Search among 10 crystals of space group Cm for a formation energy of −1.23 eV/atom, within 0.07 eV/atom. Method: r2SCAN in VASP, one candidate per run.

Previously calculated volumes per atom of the candidates are as follows.

| candidate | volume per atom (Å³) |
|---|---|
| Ta4Nb2N3 | 13.37 |
| Cu2HgPbSeS3 | 23.01 |
| Si8GeSn3 | 25.31 |
| Al3Ga3SbAs5 | 23.83 |
| Ag2SbPS6 | 23.45 |
| NaLiY2S4 | 21.42 |
| Si3GeSn6 | 28.83 |
| Ta3VN5 | 10.82 |
| HfTiCN | 11.00 |
| TaNb3N5 | 11.25 |

For crystals of space group Cm, earlier results indicate that volumes per atom and formation energies mostly rise together. Candidates are chosen accordingly.

The search begins with Ag2SbPS6, which gives −0.17 eV/atom. Too high. Next is TaNb3N5, with the smaller volume per atom of 11.25 Å³, giving −1.29 eV/atom. With a target of −1.23 eV/atom, this crystal meets the criterion, and no further crystals are needed.